Which of 10 crystals of space group P3m1 that contain antimony has a density of states near the Fermi level of 0.44 states/eV per atom, within 0.02 states/eV per atom? The density of states near the Fermi level is calculated with LDA in GPAW, one candidate at a time. Before these calculations, all structures were relaxed with PBEsol.

For every candidate, the mean atomic mass is known in advance:

```
candidate  mean atomic mass (u)
Ni3Si5Sb                     49
Ga2SbP                       73
GaInSbN                      80
AuSbTe2                     143
Ga3Sb2N                      78
PdPtBiSb                    158
InBSb2                       92
SiPbSb2                     120
In2SbP                       96
AlGaSbN                      58
```

Among crystals of space group P3m1 that contain antimony, a higher mean atomic mass has mostly gone with a higher density of states near the Fermi level in earlier results. The search uses this as a guide.

The search begins with InBSb2, which gives 0.25 states/eV per atom.

AuSbTe2 follows, as its mean atomic mass of 143 u is higher and the last result was too low. The result is 0.34 states/eV per atom.

Too low. Next comes PdPtBiSb, whose mean atomic mass is higher at 158 u, and it gives 0.53 states/eV per atom.

The search ends without a match. Based on the results so far and the rule guiding the search, the wanted crystal should have a mean atomic mass between 143 u and 158 u, but none of the untried candidates falls in that range. The closest result was that of PdPtBiSb, at 0.53 states/eV per atom.